## A worked search: transverse speed of sound across crystals of space group Imm2 that contain oxygen

Among 12 crystals of space group Imm2 that contain oxygen, we look for a transverse speed of sound of 2.34 km/s. Anything within 0.08 km/s will do. The transverse speed of sound comes from MACE-MPA-0 calculations in MACE, done for one candidate after another. Each candidate's mean atomic mass is known in advance. The table gives it:

\begin{tabular}{lr}
\hline
candidate & mean atomic mass (u) \\
\hline
AgAu3Bi4O8 & 103.92 \\
CaMg3CdO5 & 30.54 \\
Mg2Zn3O5 & 32.47 \\
HfTi2TaO8 & 48.60 \\
NbIrRu2O8 & 51.27 \\
Mg2SiH2O5 & 15.87 \\
SiGeSn2O8 & 38.84 \\
ZnCdNiO3 & 47.41 \\
NbRhIr2O8 & 59.02 \\
HfTiPb2O6 & 73.68 \\
Zr2Si3O10 & 28.45 \\
Ta2AlRhO8 & 51.65 \\
\hline
\end{tabular}

Here a rule from crystals of space group Imm2 that contain oxygen helps. As the mean atomic mass goes up, the transverse speed of sound mostly goes down in these crystals. We choose accordingly.

The first candidate is NbRhIr2O8. Its transverse speed of sound comes out at 2.66 km/s. Too high, so the next pick has a higher mean atomic mass. That is HfTiPb2O6, at 73.68 u, and it comes out at 2.37 km/s. That is our crystal. In total we made two runs.